Our goal here is a Debye temperature of 2249.64 K for C (diamond), within 2.00 K. We vary the pressure and calculate each setting with PBE in Quantum ESPRESSO. The settings we can actually compute are 0, 3, 6, 9 and 12 GPa, and that is the full list.

At 0 GPa, our first calculation gives 2215.06 K. Starting at an end of the range, we get a value that is too low. That leaves one direction to search in. 3 GPa comes next and gives 2226.95 K. A straight line through the last two runs hits the target at about 8.7 GPa. The nearest setting we can use is 9 GPa, and it gives 2249.55 K. We now hit 2249.64 K within the tolerance, which finishes the search after three runs.